The search looks among 9 crystals of space group Pmmm that contain sulfur for one with a lattice parameter b of 5.877 Å, to within 0.030 Å. Candidates are calculated one after the other with PET-MAD-S 1.6 in UPET. Already available for all candidates is the mean atomic mass, listed here:

| candidate | mean atomic mass (u) |
|---|---|
| CdZnS2 | 60.5 |
| Na6CS | 22.8 |
| Ge4SeS3 | 58.2 |
| Ge3SnS4 | 58.1 |
| Sn4SeS3 | 81.2 |
| Pb4Se3S | 137.2 |
| Sn4Se3S | 93.0 |
| Hg2Sn2Te3S | 131.7 |
| Pb4SeS3 | 125.5 |

The choice is guided by a trend seen in earlier results for crystals of space group Pmmm that contain sulfur: those with a higher mean atomic mass mostly show a larger lattice parameter b. The first candidate is Na6CS, with a lattice parameter b of 5.214 Å. Too low, so Sn4Se3S is tried next, with a higher mean atomic mass of 93.0 u. Its result is 5.984 Å. On a straight line through the two latest results, the target corresponds to a mean atomic mass near 83.2 u. Next is Sn4SeS3, the closest of those left at 81.2 u. It gives 5.882 Å. With this result the target is met, and the search among the crystals is complete.